**Searching bismuth-doped crystals for a chosen substitution energy**

Candidates are calculated one after another until one has a substitution energy of 1.49 eV, within 0.20 eV. The pool holds 12 bismuth-doped crystals. The method is r2SCAN+D3(BJ) in VASP.

The table below lists one value per candidate. That value is the change in volume per atom, taken from earlier calculations.

```
candidate  crystal structure                      defect  change in volume (%)
MoSnS4                 P-6m2  Bi-doped, cell of 24 atoms                 1.351
GeSnSe3S                P3m1  Bi-doped, cell of 24 atoms                 4.269
TaMoSe4                P-6m2  Bi-doped, cell of 24 atoms                 0.915
PtSe2              CdI2 type  Bi-doped, cell of 27 atoms                 6.546
NbWMo2Se8              P-6m2  Bi-doped, cell of 36 atoms                 1.258
PtTe2              CdI2 type  Bi-doped, cell of 27 atoms                 0.314
TiSnTe2S2               P3m1  Bi-doped, cell of 24 atoms                 1.179
NbMoSe4                P-6m2  Bi-doped, cell of 24 atoms                 5.336
GeSn2Se6               P-3m1  Bi-doped, cell of 36 atoms                 0.949
SnTeS                   P3m1  Bi-doped, cell of 24 atoms                 1.340
WMo3S8                  Imm2  Bi-doped, cell of 24 atoms                 5.493
HfTaTe4                P-3m1  Bi-doped, cell of 24 atoms                 2.949
```

Among bismuth-doped crystals, a larger change in volume per atom mostly goes with a higher substitution energy. This rule comes from earlier results. It is used to pick the next candidate.

First, Bi-doped WMo3S8 is calculated. It gives 6.71 eV. The target is lower. Hence Bi-doped PtTe2 is tried, whose change in volume per atom is smaller at 0.314 %. Its value is 0.02 eV. The linear estimate from the last two results is a change in volume per atom of roughly 1.452 %. Bi-doped MoSnS4, with 1.351 %, is the closest of those left, and its result is 1.59 eV. With this result the search is complete after three runs. This crystal is the answer.